Using PBE+D3(BJ) in the unnamed plane-wave code, we look for the biaxial strain in the (0001) plane at which TaMoSe2S2 (P-6m2) has a maximum zone-centre phonon frequency without LO shift of 392.97 cm⁻¹, give or take 0.70 cm⁻¹. We can only run the calculation at -2.4, -1.2, 0, +1.2 and +2.4 %.

Our first run is at 0 % and gives 390.10 cm⁻¹. The result is too low, and with just one run the direction is unclear. We therefore try +1.2 %, which gives 386.67 cm⁻¹.

A straight line through the last two runs reaches the target at about −1.0 %. The nearest available setting is −1.2 %, which gives 393.41 cm⁻¹. That is within the tolerance, so the search stops here.

For reference, here are all the runs described above, in the order we made them.

| strain (%) | max. phonon at Γ, no LO shift (cm⁻¹) |
|---|---|
| 0 | 390.10 |
| 1.2 | 386.67 |
| −1.2 | 393.41 |